The question here is which of 11 crystals that contain gallium has a minimum direct gap of 1.670 eV, to within 0.080 eV. I calculated the minimum direct gap of the candidates one after another with r2SCAN, using GPAW 26.7.0. The crystal structures were relaxed beforehand with PBEsol.

The table below gives the known mean atomic mass of every candidate.

```
candidate   structure  mean atomic mass (u)
ScGaCu2O4       P-3m1                    38
Ga3InAsP3        P3m1                    61
Y2AlGaAs4          Cm                    72
Ga2InAs3        I-4m2                    80
GaInP2          I-42d                    62
AlGa2InO6       P-3m1                    38
GaCd2AgTe4      I-42m                   114
Ga3AlN4            Cm                    37
Al2Ga3InP6       P3m1                    47
AlGa3As2P2       P3m1                    56
ScGa2InN4       P-42m                    44
```

Within crystals that contain gallium, earlier calculations show that the minimum direct gap mostly moves against the mean atomic mass, such that a higher mean atomic mass means a smaller minimum direct gap. The search followed this trend.

The search opened with AlGa3As2P2, which yielded 1.354 eV. With the result too low, I selected Al2Ga3InP6, which has a lower mean atomic mass of 47 u. It yielded 1.674 eV. This crystal is therefore the one I was looking for.